# Searching crystals of space group Cmc2_1 for a target band gap

We calculate the band gap of 12 crystals of space group Cmc2_1 one after another, with PBE in the unnamed code, until one lands within 0.10 eV of 0.41 eV. The table lists the volume per atom of every candidate, taken from earlier calculations.

```
candidate,volume per atom (Å³)
Ga3PN2,14.3
Al3As2P,22.6
Na2GeO3,14.4
Li2GeO3,11.0
B3PN2,7.7
In3SbAsP,25.6
SiGe3Sn2,26.9
Cu2SiO3,12.6
Sc3BN4,11.6
Ba2YInTe5,37.3
ZrGeTe4,32.2
SrMgH4,12.6
```

Among crystals of space group Cmc2_1, earlier results show that a larger volume per atom mostly goes with a smaller band gap. This guides the choice. We start with Sc3BN4. Its band gap comes out as 0.82 eV. The value is too high. Next comes Na2GeO3, with a larger volume per atom of 14.4 Å³, and it gives 2.98 eV. For Na2GeO3, the value moves the wrong way. The volume per atom alone does not settle the outcome. Since the value is too high, we choose ZrGeTe4, whose volume per atom is larger at 32.2 Å³. Its result is 0.43 eV. The value falls within the tolerance, which makes this the crystal the search looks for.